Calculations with MACE-MPA-0 in MACE are used to determine the biaxial strain in the (001) plane at which Sr2TiRuO6 (I4/m) has a mean nearest-neighbour distance of 2.106 Å, within 0.001 Å. Because the runs were restricted to -1.6, -0.8, 0, +0.8 and +1.6 %, intermediate settings are not considered here.

For the first run, at +1.6 %, the value obtained is 2.122 Å. Given that stretching a crystal usually moves its atoms apart, and that the present value is too high, the setting +0.8 % follows. Its result is 2.118 Å.

A straight line through the last two runs reaches the target at about -1.60 %. The nearest available setting is -1.6 %, which gives 2.099 Å. Drawing a straight line through the two most recent results puts the target near -0.72 %. The closest setting that can be used, -0.8 %, yields 2.106 Å. That value is acceptable, and the search is complete.

The runs described above are listed below in the order in which they were carried out.

```
strain (%)  mean nearest-neighbour distance (Å)
1.6                                       2.122
0.8                                       2.118
-1.6                                      2.099
-0.8                                      2.106
```